## Search for a target ionisation energy among films with (10-10) faces

Using r2SCAN in GPAW, the ionisation energy is calculated for candidates from a set of 11 films with (10-10) faces, one after another, until one reaches 4.576 eV within 0.060 eV.

The following table summarizes the band gap of the candidates, as obtained in earlier calculations.

| candidate | crystal structure | film | band gap (eV) |
|---|---|---|---|
| ZnO(10-10) | wurtzite | 8.5 Å | 1.398 |
| CdPbSeS(10-10) | P6_3mc | 10.7 Å | 1.818 |
| KSnAs(10-10) | P6_3mc | 7.1 Å | 0.487 |
| GaSb(10-10) | wurtzite | 3.7 Å | 1.507 |
| CdS(10-10) | NiAs type | 13.2 Å | 0.996 |
| Ge(10-10) | P6_3/mmc | 10.4 Å, H-capped | 0.977 |
| Ga6SbAs5(10-10) | P31m | 18.2 Å | 1.114 |
| CdTe(10-10) | wurtzite | 7.9 Å | 1.788 |
| SiGe(10-10) | P6_3mc | 10.2 Å, H-capped | 0.970 |
| Cs2MgCdBr6(10-10) | P-3m1 | 13.1 Å | 4.055 |
| ZnS(10-10) | P6_3mc | 10.9 Å | 1.442 |

The choice is guided by earlier results for films with (10-10) faces, in which a larger band gap was mostly accompanied by a higher ionisation energy.

For the first candidate, Ga6SbAs5(10-10), the calculated ionisation energy is 5.006 eV. The result lies above the target, so the search turns to KSnAs(10-10), whose band gap of 0.487 eV is smaller. Its calculated value is 3.216 eV. Drawing a straight line through the two most recent results points to a band gap near 0.963 eV. Among the crystals left, SiGe(10-10), at 0.970 eV, is nearest, and its result is 4.562 eV. This crystal meets the target of 4.576 eV within the tolerance, and the search ends after three runs.